### A target longitudinal speed of sound among crystals of space group P2

Let's find which of 13 crystals of space group P2 reaches a longitudinal speed of sound of 5.16 km/s, within 0.20 km/s. The longitudinal speed of sound of each candidate comes from PET-MAD-S 1.6 in UPET 0.3.1, one at a time. The table below lists the volume per atom for every candidate, taken from earlier calculations.

```
candidate,volume per atom (Å³)
TaSi2Ge2PbC2,18.081
ZrTiNb4Si12,14.693
AuPdSn6Bi2,26.101
TiVMoSi6,13.100
TiTaMoSi6,13.725
Zr2Hf2CN2,13.876
HfTiMoSi6,14.290
Ta2SiGe2PbC2,19.010
ZrTaSi2Ge2,16.189
ZnCdW2O8,11.749
Si10GeSn5,24.492
ZrTiMoSi6,14.459
ZrTiTa4Si12,14.517
```

We can lean on what is known for crystals of space group P2. There, those with a larger volume per atom have mostly shown a lower longitudinal speed of sound, and this guides the choice.

We start with AuPdSn6Bi2, and its longitudinal speed of sound comes out at 2.86 km/s. Since that's too low, we look for a smaller volume per atom. For TaSi2Ge2PbC2 the volume per atom is 18.081 Å³, and the result is 4.61 km/s. A straight line through the last two results puts the target at a volume per atom of about 15.560 Å³. Of the crystals left, ZrTaSi2Ge2 comes nearest with 16.189 Å³, and it gives 5.67 km/s. Think of it as an interval on the number line, from 16.189 Å³ to 18.081 Å³. That's where the volume per atom ought to be, given the results and the rule behind the search. Every untried candidate lies outside it. The nearest point we actually reached is ZrTaSi2Ge2, at 5.67 km/s, so the search ends there.